This search seeks the pressure for which the longitudinal speed of sound of CaMg2Bi2 (P-3m1) equals 3.51 km/s within 0.02 km/s. All runs are PBEsol calculations in VASP. Only the settings 0, 1, 2 and 4 GPa are available for calculation.

Starting at 1 GPa, the result is 3.60 km/s. The result is above the target. A second run at 2 GPa is needed to find the direction. It gives 3.68 km/s. A linear estimate gives about −0.1 GPa. The nearest setting that can be used is 0 GPa. It gives 3.51 km/s. The target is met within the tolerance. The search ends with this run.

The table below lists all runs described above in the order in which they were made.

| pressure (GPa) | longitudinal speed of sound (km/s) |
|---|---|
| 1 | 3.60 |
| 2 | 3.68 |
| 0 | 3.51 |